Using the unnamed code at the r2SCAN level, we search for the biaxial strain in the (111) plane at which the strain normal to the plane of AlN (zinc blende) equals 0.3 % within 0.1 %. The set of settings at which runs were possible comprises -2, -1, +1 and +2 % and no others.

A first calculation is made at +1 %, giving -0.3 %.

The value obtained so far is too low. Since a crystal that is stretched in a plane usually gets thinner across it, the next run used -2 %, which gave 0.7 %.

A linear estimate from the last two runs gives about -0.8 %. The nearest setting that can be used is -1 %, yielding 0.3 %.

The result agrees with the target of 0.3 % within the tolerance, which concludes the search.

A summary of all runs, arranged in the order in which they were made, is provided below.

| strain (%) | normal strain (%) |
|---|---|
| 1 | -0.3 |
| -2 | 0.7 |
| -1 | 0.3 |